On the pressure at which Mg2ZnCdO4 (P3m1) attains a set lattice parameter a

The search concerns Mg2ZnCdO4 (P3m1): which pressure gives a lattice parameter a of 3.2496 Å, within 0.0050 Å? It is carried out with LDA in VASP 6.6.1. Calculations are possible at 0, 1.5, 3 and 6 GPa and at no other setting.

First, 0 GPa is tried, giving 3.2862 Å. The value so far is too high. Since pressure usually shortens the lattice parameters, 3 GPa was run next. It gave 3.2598 Å.

The last change moved toward the target without reaching it. At 6 GPa, further along, 3.2359 Å is obtained. The results of 3 GPa and 6 GPa, two neighbouring settings, lie on either side of 3.2496 Å. Neither is within the tolerance, so no setting is found. The nearer result is that of 3 GPa, 3.2598 Å. Interpolating linearly gives an estimate of about 4.3 GPa.